This search looks among 10 crystals of four elements for one with a longitudinal speed of sound of 3.32 km/s, within 0.20 km/s. Candidates are calculated one by one with PBEsol in the unnamed plane-wave code.

For each candidate, earlier calculations provide the mean nearest-neighbour distance. These values are given in the table.

| candidate | structure | mean nearest-neighbour distance (Å) |
|---|---|---|
| TaNb4CN4 | P3m1 | 2.208 |
| PbSbS2Br | C2/m | 2.717 |
| MgZnSi2O6 | R3 | 1.817 |
| Al3BAs2P2 | Fmm2 | 2.173 |
| Mg2Zn3CdO6 | P31m | 1.980 |
| ZnHgSeS | Pmm2 | 2.422 |
| Ti4Pt4SiGe3 | P-43m | 2.542 |
| AlGaInAs3 | P3m1 | 2.479 |
| MgCu2SiS4 | I-42m | 2.217 |
| ZnCd4Te4Se | I-4m2 | 2.712 |

Among crystals of four elements, a larger mean nearest-neighbour distance mostly goes with a lower longitudinal speed of sound. This follows from earlier results and guides the search.

For AlGaInAs3, the first candidate, the calculated longitudinal speed of sound is 4.75 km/s.

Since the value is too high, we move to a larger mean nearest-neighbour distance. The candidate is PbSbS2Br (2.717 Å), which gives 3.06 km/s.

A linear estimate from the last two results gives a mean nearest-neighbour distance of about 2.680 Å. The closest remaining candidate is ZnCd4Te4Se, at 2.712 Å. It gives 3.37 km/s.

ZnCd4Te4Se gives 3.37 km/s and meets the target. The search took three runs.